Calculations with PBEsol in VASP 6.6.1 were used to establish the share of Sb replaced by Bi at which B4SbAsP2 (Pmm2) attained a mean nearest-neighbour distance of 2.0280 Å, with a tolerance of 0.0006 Å. The grid of settings comprised 0, 33.3, 66.7 and 100 % only.

The initial setting was 100 %, giving 2.0362 Å.

Since the result from the extreme setting used first was too high, all remaining candidates lay on one side of it. The run with 66.7 % followed and yielded 2.0318 Å.

The straight line through the previous two runs crossed the target at about 38 %. At 33.3 %, the setting nearest to this, the value was 2.0278 Å.

This was within the tolerance, and the search ended.

The following table summarizes every run carried out for this section, in chronological order.

| share replaced (%) | mean nearest-neighbour distance (Å) |
|---|---|
| 100 | 2.0362 |
| 66.7 | 2.0318 |
| 33.3 | 2.0278 |